We wish to identify which of 9 crystals that contain vanadium comes within 4.00 GPa of a shear modulus of 138.84 GPa. Each candidate is calculated separately in UPET 0.3.1 with PET-OMat-S. The table below lists the formation energy of each candidate, as known from earlier calculations.

| candidate | formation energy (eV/atom) |
|---|---|
| VAg8 (I4/mmm) | 0.1400 |
| V3Cu2 (I4/mmm) | 0.0251 |
| Hf2Ti2VN5 (I4mm) | −1.6200 |
| VPt7Si5Ge3 (Pm) | −0.5426 |
| V3MoC2 (P-3m1) | −0.4284 |
| HfV7N8 (P2/m) | −1.1189 |
| TiVSi2 (Cmmm) | −0.3981 |
| TaVTe4Se4 (P2) | −0.3518 |
| HfVMoC2 (R3m) | −0.4741 |

Within crystals that contain vanadium, earlier results show that the shear modulus is mostly lower when the formation energy is higher. This observation guides the choice that follows.

The first candidate is HfVMoC2, with a calculated shear modulus of 116.36 GPa. The result lies below the target. We therefore turn to VPt7Si5Ge3, which has a lower formation energy of −0.5426 eV/atom, and obtain 54.68 GPa. Here the rule of thumb fails: the result for VPt7Si5Ge3 is further from the target. The formation energy is a useful guide, but not a complete one. We are below the target, so we look for a lower formation energy. The choice falls on Hf2Ti2VN5, with −1.6200 eV/atom, which gives 140.24 GPa. This crystal meets the target within the tolerance, which concludes the search.